## Finding the pressure that gives Cs3Sb (Fm-3m) its target density

At which pressure does the density of Cs3Sb (Fm-3m) come to 5.35 g/cm³, within 0.03 g/cm³? We answer this with PET-OMAD-S runs in UPET. The only settings we can calculate are 0, 0.5, 1, 1.5 and 2 GPa.

We begin with 0 GPa, which yields 4.72 g/cm³.

So far the value is too low, and pressure raises the density. This points to 0.5 GPa as the next setting. It gives 4.89 g/cm³.

A straight line through the last two runs reaches the target at about 1.85 GPa. The nearest available setting is 2 GPa, and it gives 5.36 g/cm³.

This meets the target of 5.35 g/cm³, so no further runs are needed.